**Selecting a crystal with a prescribed density from crystals that contain chlorine**

Among 13 crystals that contain chlorine, the aim is to find one whose density equals 3.05 g/cm³ to within 0.20 g/cm³. Candidates are calculated one after another with PBEsol in VASP 6.6.1. The following table gives the known mean atomic mass of every candidate.

```
candidate              mean atomic mass (u)
KH2Cl3O (Pc)                           23.4
SnBrCl (Cmmm)                          78.0
Cu2AuCl3 (P-3m1)                       71.7
CsKInAgCl6 (P4_2/mmc)                  60.7
CsLaAsCl (R3m)                         95.5
CaH2CS3Cl (C2/m)                       23.2
CaClF (P4/nmm)                         31.5
Cs2SnBr3Cl3 (R-3m)                     81.2
Cs2YAgCl6 (Fm-3m)                      67.5
CsRbTiCl6 (F-43m)                      53.2
Cs4As3Cl3 (Cm)                         86.3
LiTaNCl (P-6m2)                        59.3
Cs12Br5Cl3O2 (R32)                     96.9
```

The choice of candidates is guided by earlier results for crystals that contain chlorine, in which a higher mean atomic mass mostly coincides with a higher density. First, LiTaNCl is calculated, giving a density of 7.46 g/cm³. The result lies above the target. The search therefore moves to CaH2CS3Cl, whose mean atomic mass is lower at 23.2 u, and obtains 2.05 g/cm³. A straight line through the previous two results reaches the target at a mean atomic mass of about 29.9 u. Calculating CaClF, the closest remaining candidate at 31.5 u, gives 3.13 g/cm³. With this result the search for a crystal matching 3.05 g/cm³ is complete.